**Target formation energy within crystals that contain niobium: candidate search**

The formation energy is calculated with MACE-MPA-0 in MACE for one candidate at a time, until one of 11 crystals that contain niobium gives −3.20 eV/atom within 0.10 eV/atom. The mean nearest-neighbour distance of each candidate is known from earlier calculations and is listed below.

| candidate | mean nearest-neighbour distance (Å) |
|---|---|
| Nb3Au (Fm-3m) | 2.8640 |
| TiNbSi2Ge2 (C2) | 2.6156 |
| NbCo4W (F-43m) | 2.4882 |
| BaCaYNbO6 (F-43m) | 2.2291 |
| LuNbO4 (Cmmm) | 2.0398 |
| TaNb3P3C (R3m) | 2.3976 |
| ZrHfNb2O8 (Cm) | 2.0648 |
| HfNbGe2O8 (I-4) | 1.8621 |
| Ta3Nb3In2 (Pmm2) | 2.7069 |
| Sc2NbSbO8 (Cm) | 1.9644 |
| Zr2Hf4NbN7 (C2/m) | 2.2299 |

The choice is guided by a trend seen in earlier results for crystals that contain niobium: the mean nearest-neighbour distance and the formation energy mostly rise together.

A formation energy of −3.06 eV/atom is obtained for ZrHfNb2O8, the first candidate. This is too high, so a crystal with a smaller mean nearest-neighbour distance is taken next: LuNbO4, with 2.0398 Å. It gives −3.21 eV/atom. With two runs made in total, this crystal is identified as the one sought.